### The linear thermal expansion coefficient at 300 K of crystals of two elements and the choice of a candidate

The search is for a crystal among 16 crystals of two elements whose linear thermal expansion coefficient at 300 K is 21 ×10⁻⁶/K, within 1 ×10⁻⁶/K. Candidates are calculated one at a time with PBEsol in VASP. The table below lists the Debye temperature of each candidate, taken from calculations made earlier.

```
candidate         elastic Debye temperature (K)
TiTc (CsCl type)                            434
LuB2 (P6/mmm)                               632
Al2Ir (P4/mmm)                              401
Si7Sn (P-43m)                               491
Si3C (P3m1)                                 606
V2Al (I4/mmm)                               598
PbCl2 (fluorite)                            168
TaC (WC type)                               477
Al3Ag (R-3m)                                352
SiGe5 (I-4m2)                               382
Al3Cu (R-3m)                                421
BaLi (CsCl type)                            149
SiGe (R-3m)                                 450
TaP2 (C2/m)                                 492
V3Ir (Pm-3n)                                490
Si3Ge (P-4m2)                               521
```

Since earlier results for crystals of two elements mostly pair a higher Debye temperature with a smaller linear thermal expansion coefficient at 300 K, the candidates are chosen accordingly.

The first candidate is SiGe5, whose linear thermal expansion coefficient at 300 K comes out as 5 ×10⁻⁶/K.

This is too low, so a crystal with a lower Debye temperature comes next: BaLi, with a Debye temperature of 149 K. It gives 21 ×10⁻⁶/K.

The result agrees with 21 ×10⁻⁶/K within the tolerance, which identifies this crystal as the one sought.